We now ask at which strain along [001] under uniaxial stress the volume per atom of SiGe2C (P-4m2) reaches 16.19 Å³, to within 0.01 Å³, and we answer this with calculations using PET-MAD-S 1.6 in UPET 0.3.1. We should keep in mind that runs are possible only at -3, -2, -1 and 0 %.

Starting at -2 %, we obtain 16.24 Å³. So far the result is too high. Physics tells us that stretching a crystal usually gives it more volume, and following that hint we move to -3 %, where the value comes out at 16.19 Å³. Since this is within the tolerance of the target, the search ends at this point.